Which of the crystals that contain aluminium has the effective hole mass we want

Which of 11 crystals that contain aluminium has an effective hole mass of 0.220 mₑ, within 0.020 mₑ? To find out, we run SCAN calculations in GPAW, one candidate per run. Before any of these calculations, the crystal structures had been relaxed with PBE, which is another method. Here is the band gap for every candidate, taken from earlier calculations:

| candidate | structure | band gap (eV) |
|---|---|---|
| Al2AsP | R3m | 1.72 |
| AlAgTe2 | I-42d | 1.36 |
| AlIn5P6 | P3m1 | 1.06 |
| AlGaInN3 | Cm | 1.62 |
| Al4SbAsP2 | Cm | 1.06 |
| Al2Ga4As3P3 | Cm | 1.31 |
| AlGa2AsPN | C222_1 | 1.06 |
| Al2Ga4Sb2AsP3 | Cm | 0.62 |
| AlGa2AsP2 | P3m1 | 1.46 |
| Al2Ga4SbAs2P3 | Cm | 0.88 |
| Al5GaN6 | P31m | 4.24 |

We can lean on earlier results here. For crystals that contain aluminium, a larger band gap mostly comes with a larger effective hole mass.

1. The search opens with AlIn5P6, with an effective hole mass of 0.189 mₑ.
2. The result lies below the target. The next candidate therefore has a larger band gap, namely Al2Ga4As3P3 at 1.31 eV, and gives 0.224 mₑ.

So this is the crystal we were looking for.